## Screening of films with (100) faces for a target ionisation energy

Among 9 films with (100) faces, we seek a crystal whose ionisation energy equals 5.97 eV to within 0.10 eV. Candidates are calculated one after the other with r2SCAN, using the unnamed code. The band gap of each candidate is known from earlier calculations and is listed in the following table.

```
candidate        crystal structure    film  band gap (eV)
SrTiO3(100)                 I4/mcm  11.0 Å          2.925
In2AgAsSe2(100)              I-4m2   4.3 Å          0.569
Sr2MgSb2(100)               Cmc2_1   9.5 Å          0.919
ZrTiO4(100)                   Pmma   3.9 Å          3.284
YNbO4(100)                    P2_1  15.3 Å          3.138
Ag2GeTeS2(100)                Imm2   6.2 Å          0.940
MgZn4O5(100)                  C2/m  17.4 Å          0.175
Rb2SiI5Br(100)                I4mm   7.9 Å          1.061
Al2CuAsSe2(100)              I-4m2   7.9 Å          0.154
```

The selection relies on a trend found earlier for films with (100) faces: a larger band gap mostly accompanies a higher ionisation energy.

Starting with In2AgAsSe2(100), one obtains 4.76 eV.

Too low a result calls for a larger band gap. The candidate Rb2SiI5Br(100), at 1.061 eV, gives 6.01 eV.

This crystal is therefore the one sought, and the search ends.